For W (bcc), the biaxial strain in the (111) plane is varied until the basal-plane Drude plasma energy lies within 0.05 eV of 7.49 eV. The basal-plane Drude plasma energy at each setting is calculated with r2SCAN in the unnamed code. Runs are available only at -2, -1, +1 and +2 %.

A first calculation at −1 % yields 7.60 eV. This is too high, and one run does not show which way to go, so a second run is made at +2 %. It gives 7.25 eV. The target lies between the results at −1 % and +2 %, so the next run is at +1 %, which gives 7.36 eV. Between the adjacent settings −1 % and +1 % the result crosses 7.49 eV, yet neither run is within the tolerance. Of the two, −1 % is closer, giving 7.60 eV. A linear estimate puts the crossing at about −0.1 %.